Using LDA in CP2K 2026.2, we calculate the volume per atom of 11 crystals that contain boron one at a time until one reaches 16.1 Å³, within 0.5 Å³.

Our starting point is the mean atomic mass of each candidate, listed below.

<table>
<tr><th>candidate</th><th>mean atomic mass (u)</th></tr>
<tr><td>GaB5P2N4 (P3m1)</td><td>20</td></tr>
<tr><td>Al2BAs2P (I-4m2)</td><td>41</td></tr>
<tr><td>Y6GaPbB2 (P4/mmm)</td><td>83</td></tr>
<tr><td>B2SbN (Cm)</td><td>39</td></tr>
<tr><td>InB3As2N2 (R3m)</td><td>41</td></tr>
<tr><td>AlBSb2 (R3m)</td><td>70</td></tr>
<tr><td>ScB5As6 (Amm2)</td><td>46</td></tr>
<tr><td>GaB3Sb2P2 (Cmm2)</td><td>51</td></tr>
<tr><td>AlB2As3 (P-6m2)</td><td>46</td></tr>
<tr><td>BSb (P4/nmm)</td><td>66</td></tr>
<tr><td>AlB5N6 (P-62m)</td><td>14</td></tr>
</table>

Earlier results for crystals that contain boron show that those with a higher mean atomic mass mostly have a larger volume per atom. We use this to guide the choice.

We start with B2SbN, whose volume per atom comes out at 12.2 Å³.

Since the value lies below the target, we move to a higher mean atomic mass and take GaB3Sb2P2, at 51 u. It yields 16.3 Å³.

With this crystal the search is complete after two runs, since it is the one we are looking for.